We have 13 films with (11-20) faces that contain phosphorus and want the one whose ionisation energy is 5.164 eV, within 0.080 eV. Each candidate gets its own PBEsol calculation in GPAW, one after another. Here is the band gap for each candidate, taken from earlier calculations:

```
candidate          crystal structure                     film  band gap (eV)
AlGa2As2P(11-20)                P3m1                   10.0 Å          0.756
K4HgP2(11-20)                   R-3m                   14.0 Å          0.569
AlIn2P3(11-20)                  P3m1                    6.1 Å          0.622
Al2InAsP2(11-20)                P3m1                   10.0 Å          0.922
Be3Si3SbP5(11-20)                  –  11 Å, Sb at the surface          0.200
ScInPN(11-20)                    R3m                    5.6 Å          0.972
AlGaInP3(11-20)                 P3m1                    5.9 Å          0.514
InBP2(11-20)                    P3m1                    7.2 Å          0.534
Al2InP3(11-20)                  P3m1                    4.0 Å          2.052
In3AsP2(11-20)                  P3m1                    8.4 Å          1.121
AlBP2(11-20)                    P3m1                    3.5 Å          1.126
AlInSbP(11-20)                   R3m                    4.3 Å          1.573
SrCd2SbP(11-20)                    –    9 Å, P at the surface          0.511
```

For films with (11-20) faces that contain phosphorus, earlier results show that the band gap and the ionisation energy mostly rise together, with a larger band gap going along with a higher ionisation energy, and that guides the search.

Beginning with ScInPN(11-20), we get an ionisation energy of 4.863 eV. The value is too low. The next choice is therefore AlBP2(11-20), which has a larger band gap of 1.126 eV, and its result is 5.580 eV. The linear estimate from the last two results is a band gap of about 1.037 eV. Of those left, In3AsP2(11-20) is nearest, with 1.121 eV, and it comes out at 5.127 eV. So the search stops here, since this crystal is the one we were after, found after three runs.